Which of these 11 crystals that contain silicon has a longitudinal speed of sound of 6.720 km/s, within 0.200 km/s? We calculate the longitudinal speed of sound with PBEsol in the unnamed code, one candidate at a time. The table below lists the mean atomic mass of each candidate, which is already known.

| candidate | structure | mean atomic mass (u) |
|---|---|---|
| Ti3W3Si4 | Amm2 | 80.75 |
| Zr4AlSiN2 | P-6m2 | 56.00 |
| Ti3MoSi2 | Fmm2 | 49.29 |
| Si2N2O | Cmc2_1 | 20.04 |
| Si7Sn | Pmm2 | 39.41 |
| AlAgSiS4 | I-4 | 41.60 |
| SiGe3Sn2N8 | Pm | 42.53 |
| Ti2SiN | P6_3/mmc | 34.46 |
| ZrTaCo4Si4 | Cmmm | 62.02 |
| Si3Ge4Pb | R3m | 72.75 |
| Mg2SiGeN4 | Pc | 25.67 |

Earlier results for crystals that contain silicon show that those with a higher mean atomic mass mostly have a lower longitudinal speed of sound. We use this to guide the choice.

We begin with Si2N2O, which gives 9.457 km/s. The result is above the target, so the next candidate should have a higher mean atomic mass. We take Ti3MoSi2, whose mean atomic mass is 49.29 u, and get 7.712 km/s. A linear estimate from the last two results points to a mean atomic mass near 65.92 u. The closest remaining candidate is ZrTaCo4Si4 (62.02 u), which gives 6.817 km/s. That is within the tolerance, so this crystal is the one we wanted.